The task is to find, among 12 films that contain aluminium, one with an electron affinity of 3.70 eV within 0.05 eV. Candidates are calculated one by one with r2SCAN in GPAW.

The following table lists the mean nearest-neighbour distance for every candidate, taken from earlier calculations.

| candidate | crystal structure | film | mean nearest-neighbour distance (Å) |
|---|---|---|---|
| AlAs(10-10) | wurtzite | 10.5 Å | 2.4160 |
| AlGa2Sb2As(11-20) | P3m1 | 6.4 Å | 2.5493 |
| AlGa2As3(010) | Imm2 | 6.0 Å | 2.4423 |
| AlN(001) | rock salt | 10.1 Å | 2.0120 |
| AlSb(110) | zinc blende | 6.6 Å | 2.6589 |
| Al2BAsP2(100) | Imm2 | 7.3 Å | 2.1090 |
| Al2InAs3(11-20) | P3m1 | 4.1 Å | 2.4282 |
| Al2GaAs3(010) | Imm2 | 18.3 Å | 2.4478 |
| AlGaS3(010) | Cc | 6.4 Å | 2.2432 |
| Ga3AlAs4(11-20) | P3m1 | 6.0 Å | 2.4348 |
| AlIn2As3(100) | I-4m2 | 6.3 Å | 2.5480 |
| AlTlAsP(11-20) | P3m1 | 8.2 Å | 2.4412 |

Among films that contain aluminium, a larger mean nearest-neighbour distance has mostly gone with a larger electron affinity in earlier results, and the search uses this as a guide.

The first candidate is Al2GaAs3(010), with an electron affinity of 4.12 eV. Too high, so the search moves to a smaller mean nearest-neighbour distance. The choice is AlAs(10-10), with 2.4160 Å, which gives 3.68 eV. Its result meets the target of 3.70 eV within the tolerance, and the search among the crystals ends.